Determination of the share of Cl replaced by Br at which Ca2AsCl (P3m1) attains a target lattice parameter c

The aim was to find the share of Cl replaced by Br for which the lattice parameter c of Ca2AsCl (P3m1) equals 7.224 Å to within 0.020 Å. To this end, PBEsol calculations were run with VASP. For this search, computations are limited to the settings 0, 33.3, 66.7 and 100 %.

At 66.7 %, a value of 7.433 Å was obtained in the first run. The first value lies above the target. To establish which way to proceed, a second run was carried out at 100 %. The result was 7.537 Å.

As the last step was in the wrong direction, 0 %, on the other side, was tried next. The result was 7.230 Å. This lies within the tolerance, and the search is ended.